We search 9 crystals that contain mercury for one whose density equals 6.259 g/cm³ within 0.100 g/cm³. Each candidate in turn gets a calculation with PET-OMat-S in UPET. We start from the mean atomic mass of each candidate, which the table gives:

```
candidate,structure,mean atomic mass (u)
MgHgSe2,I-42d,95.71
Hg3PbTe2Se2,R3m,152.76
Be2CdHgTe4,P3m1,105.18
AuHg2,P4/mmm,199.38
HgS,rock salt,116.33
Hg3Te2Se,C222_1,155.99
HgPb2Se3,Immm,141.98
AgHgAsS3,Cc,79.93
Hg5TeSeS3,R3m,130.57
```

Earlier results for crystals that contain mercury show that those with a higher mean atomic mass mostly have a higher density, and this guides the choice of the next candidate.

The search starts with AuHg2, whose density comes out as 12.827 g/cm³.

Since the value is too high, we choose MgHgSe2, with a lower mean atomic mass of 95.71 u. The calculation gives 5.522 g/cm³.

A linear estimate gives a mean atomic mass of about 106.17 u. Be2CdHgTe4 comes nearest among the remaining candidates, with 105.18 u, and its result is 5.968 g/cm³.

Joining the last two results by a straight line, we expect the target at a mean atomic mass of about 111.36 u. HgS, at 116.33 u, lies nearest and gives 8.897 g/cm³.

The search ends here without a match. The results so far, together with the rule that guides the search, place the wanted crystal at a mean atomic mass between 105.18 u and 116.33 u, but none of the untried candidates falls in that range. The closest result is that of Be2CdHgTe4, at 5.968 g/cm³.